At which biaxial strain in the (001) plane does the mean nearest-neighbour distance of TiPtSi (half-Heusler) reach 2.540 Å, within 0.001 Å? This section answers the question with PBE calculations in Quantum ESPRESSO. You may choose only among -2.4, -1.6, -0.8 and 0 %, since no other settings can be run.

The first run, at −1.6 %, gives 2.544 Å. To correct a value that is too high, we use the fact that stretching a crystal usually moves its atoms apart. This leads to −2.4 %, and the run gives 2.540 Å. This is within the tolerance, so the search ends after two runs.